# A screen of crystals of space group R-3m by volume per atom

This part of the data set asks which of 12 crystals of space group R-3m has a volume per atom of 10.8 Å³, within 0.8 Å³. The volume per atom is calculated for one candidate at a time with PBEsol in the unnamed code.

The following table shows the mean atomic mass of all candidates, known in advance.

```
candidate,mean atomic mass (u)
Sn,118.71
Y2C,63.27
Bi4Se3,153.26
WSe2,113.93
CuPt,129.31
B6P,13.69
Mg5Cd3O8,36.67
Cs,132.91
Hg,200.59
Na2Cl,27.14
Mo,95.95
Ca2BBrN2,33.15
```

For crystals of space group R-3m, the mean atomic mass and the volume per atom have mostly risen together in earlier results. Those with a higher mean atomic mass tend to have a larger volume per atom, and this guides the choice.

For the first candidate, Sn, the calculation gives 26.6 Å³. The last result is too high, so a crystal with a lower mean atomic mass is next: Mo, whose mean atomic mass is 95.95 u. It gives 15.6 Å³. That is above the target. The next candidate therefore has a lower mean atomic mass: Y2C, at 63.27 u, which gives 22.3 Å³. With Y2C, the result went the wrong way. This shows that the mean atomic mass is not the only factor, and the search continues from here. To bring the result down, the search picks a crystal with a lower mean atomic mass: Mg5Cd3O8 (36.67 u). It gives 10.8 Å³. This crystal fits the search, and no further candidates are needed.